For Y4Ti3SnO14 (R-3m), the density depends on share of Ti replaced by Hf. The aim is a value of 6.2 g/cm³, within 0.1 g/cm³. The calculations are done with PBE in SIESTA. The settings at which a calculation may be performed are restricted to 0, 33.3, 66.7 and 100 %.

The first run is at 0 %. It gives 5.2 g/cm³.
The first value was too low. It came from a setting at the end of the range. Every other setting lies on the same side. We try 33.3 % and get 5.8 g/cm³.
A linear estimate from the last two runs points to about 56 %. The run at 66.7 % is the nearest possible. Its value is 6.4 g/cm³.
Between 33.3 % and 66.7 % there is no other setting. The target, 6.2 g/cm³, falls between their results. Neither is close enough. The best result is 6.4 g/cm³, from 66.7 %. Interpolating linearly gives an estimate of about 56 %.